Using GPAW with PBEsol+D3, candidates among 11 crystals that contain tellurium are calculated one by one until one has a band gap of 0.592 eV, within 0.050 eV.

The mean atomic mass, already known, is listed for each candidate:

```
candidate	mean atomic mass (u)
ZnCdTe2 (P3m1)	108.25
Hg4Te2SeS (P-42m)	146.07
Mg4Te2SeS (P-42m)	57.93
Cd3Te2Se (I-4m2)	111.90
Al2TeSe (P3m1)	65.13
InBiTeSe2 (R3m)	121.87
Zn4Te2SeS (P-42m)	78.47
GaTe (P6_3/mmc)	98.66
Ga2TeSe (P3m1)	86.50
Zn3Te2Se (I-4m2)	88.39
BiSbTeSe2 (R3m)	123.26
```

Choice of candidate uses a trend from earlier results: among crystals that contain tellurium, those with a higher mean atomic mass mostly have a smaller band gap. First candidate: ZnCdTe2, with a band gap of 0.842 eV. The result is above target. Next comes InBiTeSe2, whose mean atomic mass is higher at 121.87 u, and it gives 0.310 eV. Drawing a straight line through the two latest points gives a mean atomic mass of roughly 114.65 u. Cd3Te2Se, with 111.90 u, is nearest and yields 0.579 eV. Match found. The search ends with this crystal.